**Searching crystals of two elements for a target minimum direct gap**

We searched 10 crystals of two elements for a minimum direct gap of 2.06 eV within 0.20 eV, calculating one candidate at a time with PBEsol+SOC in VASP 6.6.1. The known mean atomic mass of each candidate:

| candidate | mean atomic mass (u) |
|---|---|
| Mg2C (antifluorite) | 20 |
| LiCl (rock salt) | 21 |
| PbSe (rock salt) | 143 |
| InP (zinc blende) | 73 |
| MgTe (wurtzite) | 76 |
| GaAs (zinc blende) | 72 |
| SnO2 (Fd-3m) | 50 |
| SiGe (P-6m2) | 50 |
| HfO2 (P4_2/nmc) | 70 |
| NaCl (rock salt) | 29 |

Among crystals of two elements, a higher mean atomic mass has mostly gone with a smaller minimum direct gap in earlier results. The choice follows this.

1. For LiCl, the first candidate, the result is 6.30 eV.
2. Above the target, hence MgTe next, whose mean atomic mass of 76 u is higher. Result: 2.12 eV.

That is within tolerance. This crystal is the one looked for, and the search ends.